**Finding the uniaxial strain along z that gives BeSe (zinc blende) a chosen shortest interatomic distance**

Using PBE in the unnamed plane-wave code, I searched for the uniaxial strain along z at which BeSe (zinc blende) has a shortest interatomic distance of 2.238 Å, with a tolerance of 0.001 Å. It should be said that runs could only be carried out at -1, -0.5, 0, +1, +2.5 and +3 %, and no intermediate settings were considered.

The first run, at -1 %, gives 2.235 Å.

It is known that stretching a crystal usually moves its atoms apart. As the result up to this point was too low, this pointed towards -0.5 %, which gave 2.238 Å.

This lies close enough to the target of 2.238 Å, and the search was therefore stopped after two runs.